The share of N replaced by C at which ZrN (rock salt) attains a chosen density of states near the Fermi level

For ZrN (rock salt), we searched for the share of N replaced by C that brings the density of states near the Fermi level to 0.26 states/eV per atom, allowing a deviation of 0.01 states/eV per atom, using PBEsol as implemented in Quantum ESPRESSO. Runs are available at 0, 25, 50, 75 and 100 % and at no other settings.

A first run at 0 % returns 0.33 states/eV per atom. Because the first run was already at a limit of the range and came out too high, the remaining choices all fall on one side. 25 % was next in line and produced 0.29 states/eV per atom. The linear estimate based on the last two runs is about 44 %. Running at 50 %, the nearest setting on offer, gives 0.25 states/eV per atom. This meets the target of 0.26 states/eV per atom within the tolerance, which concludes the search.